The search looked for a Young's modulus of 91.9 GPa, within 7.0 GPa, among 10 crystals of space group I-4. Each candidate was calculated in turn in SevenNet 0.13.0 at the SevenNet-l3i5 level. Values of volume per atom from earlier calculations were available for all candidates and are given below.

| candidate | volume per atom (Å³) |
|---|---|
| GaInCdSe4 | 28.56 |
| Si4GeC5 | 10.86 |
| LiGa2CuSe4 | 23.19 |
| AlGaAg2S4 | 21.95 |
| YNbSi2O8 | 10.27 |
| LuYV2O8 | 11.92 |
| MgBePb2As4 | 26.96 |
| Ga2CuAuSe4 | 24.11 |
| TaNbAl2O8 | 9.93 |
| Mg4NbInO8 | 14.17 |

Earlier results for crystals of space group I-4 showed that those with a larger volume per atom mostly had a lower Young's modulus, and this guided the choice of candidates.

The search began with YNbSi2O8, which gave 202.7 GPa.

The result was too high, so a crystal with a larger volume per atom was taken next: AlGaAg2S4, whose volume per atom is 21.95 Å³. It gave 48.9 GPa.

Too low. The search moved to a smaller volume per atom and chose Mg4NbInO8, at 14.17 Å³, which gave 77.1 GPa.

Since the value fell short of the target, the next candidate was LuYV2O8, with a smaller volume per atom of 11.92 Å³. Its result was 148.5 GPa.

The search stopped at this point. Its guiding rule, applied to the results obtained so far, pointed to a volume per atom between 11.92 Å³ and 14.17 Å³. No untried candidate had a volume per atom in that interval. The nearest value found was 77.1 GPa, for Mg4NbInO8.